Let's find, for Ge2N2O (Cmc2_1), the share of Ge replaced by Si at which the lattice parameter c is 5.15 Å, allowing 0.01 Å either way. The calculations are done with SevenNet-0+D3(BJ) in SevenNet. Before guessing, remember that the setting can only be 0, 25, 50, 75 and 100 %, because those are the runs we are able to do.

Starting with 50 %, the result is 5.00 Å.
Since the value is below the target and one run doesn't show the direction, we add a second run at 25 %, which gives 5.07 Å.
The last step helped, but only partly, so we push on to 0 % and get 5.15 Å.
Close enough to 5.15 Å, and the search ends after three runs.